Goal: among 10 films that contain scandium, find one with a surface energy of 2.77 J/m² (tolerance 0.08 J/m²). Each candidate is calculated separately in UPET 0.3.1 at the PET-OMat-S level. Each candidate already has a calculated mean nearest-neighbour distance. These are:

| candidate | crystal structure | film | mean nearest-neighbour distance (Å) |
|---|---|---|---|
| Sc2AlN3(10-10) | P-3m1 | 10.7 Å | 2.039 |
| Sc3AlCu2(101) | P4/mmm | 6.1 Å | 2.704 |
| ScSe(001) | rock salt | 13.5 Å | 2.696 |
| YScInN3(100) | Imm2 | 10.0 Å | 2.176 |
| Sc5GeTe4(100) | I4/m | 13.7 Å | 2.765 |
| ScInS3(10-10) | P6_3/mmc | 3.6 Å | 2.527 |
| Sc4GaN5(110) | C2/m | 8.9 Å | 2.059 |
| Sc3GaIn2N6(010) | C2/m | 14.4 Å | 2.170 |
| NaLi6Sc(10-10) | R-3m | 7.2 Å | 2.950 |
| ScInCu2(110) | Heusler | 6.8 Å | 2.733 |

Among films that contain scandium, a larger mean nearest-neighbour distance mostly goes with a lower surface energy, according to earlier results. The choice follows this.

Starting with NaLi6Sc(10-10), the surface energy comes out at 0.42 J/m². The result is below target. Next comes Sc4GaN5(110), whose mean nearest-neighbour distance is smaller at 2.059 Å, and it gives 2.34 J/m². The result lies below the target. The next candidate therefore has a smaller mean nearest-neighbour distance: Sc2AlN3(10-10), at 2.039 Å, which gives 2.76 J/m². This crystal fits the target, and the search ends after three runs.